Target: an elastic constant C11 of 49.57 GPa, within 10.00 GPa. Candidates: 10 crystals of two elements. Method: SevenNet-l3i5 in SevenNet 0.13.0, one crystal per run.

The volumes per atom of the candidates, known from earlier calculations, are as follows:

| candidate | structure | volume per atom (Å³) |
|---|---|---|
| Ni2Pd | P-3m1 | 12.7 |
| Ta4C5 | I4/m | 12.2 |
| Si11Ge3 | R3m | 21.1 |
| Ge3Pb | P3m1 | 28.5 |
| Au8Sn | I4/mmm | 18.8 |
| CrNi3 | P-6m2 | 11.0 |
| ZnAu | CsCl type | 16.3 |
| TiPt3 | Cu3Au type | 15.4 |
| CdSe | zinc blende | 29.9 |
| FePt5 | P-3m1 | 14.8 |

Among crystals of two elements, a larger volume per atom has mostly gone with a lower elastic constant C11 in earlier results, and this guides which candidate to try next.

We start with Ni2Pd. It gives 275.73 GPa.

Too high. We move to a crystal with a larger volume per atom, namely Au8Sn (18.8 Å³), which gives 116.43 GPa.

A straight line through the last two results suggests a volume per atom near 21.4 Å³. Si11Ge3, at 21.1 Å³, is the nearest remaining candidate and yields 150.55 GPa.

The result for Si11Ge3 moved away from the target, against the rule of thumb, so volume per atom is not all that counts. The search continues. To bring the value down toward the target, we try a larger volume per atom. Ge3Pb, at 28.5 Å³, gives 65.60 GPa.

According to a straight line through the two most recent results, the target corresponds to a volume per atom of about 29.9 Å³. The candidate closest to this value is CdSe, with 29.9 Å³, and it produces 55.41 GPa.

This crystal falls within the tolerance of the target, so the search ends with it.